The pressure giving SiGe2C (P3m1) a lattice parameter c of 8.26 Å (within 0.01 Å) is sought. Each run uses rev-vdW-DF2 in VASP. Runs are available only at 0, 0.5, 1 and 1.5 GPa.

At 0 GPa: 8.35 Å. Because pressure usually shortens the lattice parameters, a value that is too high calls for a step toward 0.5 GPa. Run at 0.5 GPa: 8.30 Å.

From a linear fit to the last two runs, target near 0.90 GPa. Closest setting 1 GPa gives 8.26 Å. The result is close enough to 8.26 Å. Search ends.